### Crystals that contain sulfur with a chosen Debye temperature

Which of these 11 crystals that contain sulfur has a Debye temperature of 204.3 K, within 4.0 K? The Debye temperature is calculated with PET-OMat-S in UPET, one candidate at a time. Here are the candidates together with their volume per atom, as found in earlier calculations.

```
candidate               volume per atom (Å³)
InTlCu2Se2S2 (C2)                     24.099
NiS (P4_2/mmc)                        15.837
Sn4Se3S5 (R3m)                        25.594
Zn4Be2TeSe3S2 (Cm)                    21.199
Ge2SeS (P4/mmm)                       21.516
MnCu2SnSe2S2 (P-42_1m)                22.286
AlBiS3 (P2_1/m)                       24.040
VCu3SeS3 (R3m)                        20.359
Mg2ZrHfS6 (R3)                        21.185
ZnHgS2 (P6_3mc)                       23.419
Mn2Cd4Se3S3 (P3m1)                    26.580
```

As a guide, earlier results show that crystals that contain sulfur with a larger volume per atom mostly have a lower Debye temperature.

1. The search starts with Mg2ZrHfS6, which gives 329.6 K.
2. Since the result is above the target, a crystal with a larger volume per atom comes next. Sn4Se3S5, at 25.594 Å³, gives 253.5 K.
3. Too high. Moving to a larger volume per atom, the next choice is Mn2Cd4Se3S3 (26.580 Å³), which yields 203.6 K.

That matches 204.3 K within the tolerance, so this crystal is the one sought, found after three runs.